Goal: the biaxial strain in the (001) plane at which KNbO3 (cubic perovskite) has an in-plane stress of 7.3 GPa, within 0.8 GPa. Calculations with MACE-MPA-0 in MACE. Choice of setting is restricted to -2, -1, +1 and +2 %.

The first setting, -2 %, gives -8.5 GPa.
The value is too low. Since more stretching needs more tensile stress, the next setting is -1 %, which gives -4.0 GPa.
Still short of the target. Continuing to +1 % gives 3.6 GPa.
A straight line through the last two runs reaches the target near +2.0 %. The nearest available setting is +2 %, which gives 6.8 GPa.
This lies within tolerance. No further runs are needed.

The table lists each run in sequence.

| strain (%) | in-plane stress (GPa) |
|---|---|
| -2 | -8.5 |
| -1 | -4.0 |
| 1 | 3.6 |
| 2 | 6.8 |